# SrTiO3 (cubic perovskite): reaching a set strain normal to the plane by adjusting biaxial strain in the (001) plane

I am looking for the biaxial strain in the (001) plane at which the strain normal to the plane of SrTiO3 (cubic perovskite) comes to -0.654 % (within 0.090 %), using PBEsol in CP2K 2026.2. For this question I am limited to the settings -1.6, -0.8, +0.8 and +1.6 %, and I cannot place runs between them.

At +0.8 % I get -0.465 %. The value so far was too high. Since a crystal that is stretched in a plane usually gets thinner across it, I moved to +1.6 %, on the side this points to, and obtained -0.905 %. No setting meets the tolerance. The target of -0.654 % lies between the results for +0.8 % and +1.6 %, which are neighbours among the available settings, but neither result is close enough. The closer of the two is +0.8 %, at -0.465 %. A straight line between the two results reaches the target at about +1.14 %.